The question is at which thickness of a film with (111) faces the mean nearest-neighbour distance of Nb (bcc) reaches 2.70 Å, within 0.01 Å. Calculations with PBEsol in GPAW provide the answer. Only the settings 3.8, 6.6, 9.4 and 12.3 Å can be examined, as the runs are restricted to these values.

A first run at 9.4 Å produces 2.68 Å. This is too low, and a single run does not show in which direction to move, so a second calculation is made at 6.6 Å. It gives 2.65 Å. A step in the opposite direction, to 12.3 Å, yields 2.70 Å. This is close enough to the target of 2.70 Å, and the search ended after three runs.

The following table gathers all of the runs described above, arranged in the order in which they were made.

```json
[
  {"thickness (Å)": 9.4, "mean nearest-neighbour distance (Å)": 2.68},
  {"thickness (Å)": 6.6, "mean nearest-neighbour distance (Å)": 2.65},
  {"thickness (Å)": 12.3, "mean nearest-neighbour distance (Å)": 2.70}
]
```